### Selection of crystals of three elements by mean nearest-neighbour distance

For 10 crystals of three elements, the mean nearest-neighbour distance is calculated successively with r2SCAN+rVV10 in VASP 6.6.1 until one is found with a value of 2.608 Å, within 0.020 Å. The candidates and their known values of the mean atomic mass are presented in the following table.

| candidate | mean atomic mass (u) |
|---|---|
| MoPI (P6_3mc) | 84.61 |
| Ga2InAs3 (P3m1) | 79.84 |
| ZrHf5N6 (C2/m) | 88.98 |
| CaGeO3 (cubic perovskite) | 32.14 |
| Hf2Se3S (P-3m1) | 104.33 |
| Ga3As2P (I-4m2) | 65.00 |
| NaVO2 (C2/m) | 26.48 |
| WTeSe (P-3m1) | 130.14 |
| SnPb2O4 (P1) | 85.30 |
| AlBP2 (P-6m2) | 24.93 |

Among crystals of three elements, previous calculations indicate that a higher mean atomic mass generally accompanies a larger mean nearest-neighbour distance. The search is directed accordingly.

Starting with CaGeO3, the calculated mean nearest-neighbour distance amounts to 2.019 Å.

The value lies below the target. The next candidate is therefore Hf2Se3S, with a higher mean atomic mass of 104.33 u, and its calculation yields 2.613 Å.

The value lies within the tolerance of the target, and the crystal sought has been identified after two runs.